Finding the strain along [0001] under uniaxial stress at which Si5Ge3Sn2 (R3m) reaches a target density

The task is to find the strain along [0001] under uniaxial stress at which Si5Ge3Sn2 (R3m) has a density of 4.398 g/cm³, to within 0.007 g/cm³. Calculations with LDA, performed in CP2K 2026.2, provide the answer. Each run must use one of the following settings: -2.4, -1.2, 0, +1.2 and +2.4 %.

At 0 %, the calculation yields 4.360 g/cm³.
The value obtained so far is too low. Since stretching a crystal usually lowers its density, the next run uses -1.2 %, which gives 4.394 g/cm³.
The result falls within the tolerance, and the search stops after two runs.